Calculations with PBE in VASP are used to determine the biaxial strain in the (001) plane at which the density of TiMoC (I-4m2) equals 6.668 g/cm³, within 0.007 g/cm³. Calculations are available only at the following settings: -1, -0.5, 0, +0.5 and +1 %.

A first calculation at 0 % gives 6.628 g/cm³. It is known that stretching a crystal usually lowers its density. As the value was too low, the search moved to −1 %, and the result was 6.704 g/cm³. A straight line through the last two runs reaches the target at about −0.53 %. The nearest available setting is −0.5 %, which gives 6.665 g/cm³. The deviation from the target is within the tolerance. The search therefore ends.